Data for TaWN2 (Pmm2): in-plane stress against biaxial strain in the (100) plane

The biaxial strain in the (100) plane at which the in-plane stress of TaWN2 (Pmm2) comes to 9.828 GPa, within 2.000 GPa, is sought. Calculations were performed with PBE in GPAW. No settings other than -3, -1.5, +1.5 and +3 % were considered in the calculations.

First, a run at +3 % is performed, giving 18.731 GPa.
The next run used +1.5 %, which gave 10.122 GPa. This setting was chosen on the side indicated by physics, since more stretching needs more tensile stress and the preceding value was too high.
The target 9.828 GPa is thereby reached within the tolerance, and no further runs were made.